### Finding the biaxial strain in its plane that gives MoSeS (single layer) a chosen minimum direct gap

To find the biaxial strain in its plane for which the minimum direct gap of MoSeS (single layer) is 1.560 eV (within 0.020 eV), I ran a series of r2SCAN calculations in VASP 6.6.1. Only -2, -1, 0, +1 and +2 % can be used as settings.

At 0 %, the first calculation yields 1.613 eV. Because the result is too high and a single point gives no direction, the next run was at −1 %. It yields 1.706 eV.

A straight line through the last two runs reaches the target at about +0.6 %. The nearest available setting is +1 %, which gives 1.515 eV. Since the target of 1.560 eV lies between the results of the adjacent settings 0 % and +1 %, and neither is within the tolerance, the search stops here without a match. I take +1 % as the closest setting (1.515 eV). A linear estimate puts the target at about +0.5 %.